The question is at which biaxial strain in the (0001) plane the mean nearest-neighbour distance of SiC (P6_3mc) reaches 1.8874 Å, within 0.0007 Å. I answer it with PET-OMat-S+D3(BJ) calculations in UPET. My calculations are restricted to the settings -1, 0, +1 and +2 %, so I cannot evaluate any value in between.

I begin with a run at 0 % and obtain 1.8811 Å.

So far the value is too low. It is known that stretching a crystal usually moves its atoms apart. I therefore choose +1 % as the next setting and obtain 1.8872 Å. With this the target is met, and I close the search after two runs.